The density of Ta3NbV2N6 (P321) as a function of biaxial strain in the (0001) plane

For Ta3NbV2N6 (P321), the task is to locate the biaxial strain in the (0001) plane that gives a density of 10.945 g/cm³, with a tolerance of 0.030 g/cm³. The runs are done with PBEsol in Quantum ESPRESSO 7.5. Runs exist for -1.6, -0.8, 0, +0.8 and +1.6 % and for no other settings, so the question has to be answered on this grid.

At 0 %, the starting point, the result is 10.809 g/cm³. As stretching a crystal usually lowers its density, and the present value is too low, the search moves towards −1.6 %. With this setting we obtain 11.074 g/cm³.

Drawing a straight line through the last two results, we expect the target near −0.82 %. We run the closest available setting, −0.8 %, and obtain 10.942 g/cm³. With this value inside the tolerance, the search is complete after three runs.